Problem: which of 13 germanium-doped crystals has a maximum gap near the Fermi level of 0.915 eV, within 0.070 eV? The maximum gap near the Fermi level is calculated for one candidate at a time with r2SCAN in the unnamed code. Earlier calculations give the following values of distance to the site's neighbours for the candidates.

| candidate | crystal structure | defect | mean distance to neighbours (Å) |
|---|---|---|---|
| Si3C5 | P-43m | Ge-doped, cell of 64 atoms | 1.916 |
| Sn2Pb4Te5Se | P3m1 | Ge-doped, cell of 36 atoms | 3.176 |
| CdAg2SiS4 | Pmn2_1 | Ge-doped, cell of 32 atoms | 2.227 |
| ScAlGa2O6 | R3 | Ge-doped, cell of 40 atoms | 2.027 |
| AlIn5As2P4 | Cm | Ge-doped, cell of 36 atoms | 2.560 |
| Al5GaAs6 | Pmm2 | Ge-doped, cell of 48 atoms | 2.440 |
| Bi2SeO2 | I4/mmm | Ge-doped, cell of 25 atoms | 2.748 |
| GaInHgTe4 | I-4 | Ge-doped, cell of 35 atoms | 2.730 |
| Al7GaP8 | Pm | Ge-doped, cell of 32 atoms | 2.439 |
| ScSiSe3 | – | Ge-doped, sheet, cell of 40 atoms | 2.354 |
| GaInAsP | R3m | Ge-doped, cell of 28 atoms | 2.524 |
| ZnHgSiS4 | I-4 | Ge-doped, cell of 56 atoms | 2.220 |
| ZnCu2SiSe4 | Pmn2_1 | Ge-doped, cell of 32 atoms | 2.396 |

To guide the choice, we use a trend from earlier results for germanium-doped crystals: those with a larger distance to the site's neighbours mostly have a smaller maximum gap near the Fermi level.

The first candidate is Ge-doped ZnHgSiS4, whose maximum gap near the Fermi level comes out as 2.171 eV.

To bring the value down, Ge-doped AlIn5As2P4 is calculated (distance to the site's neighbours 2.560 Å, larger): 0.938 eV.

That result matches the target of 0.915 eV, and the search stops after two runs.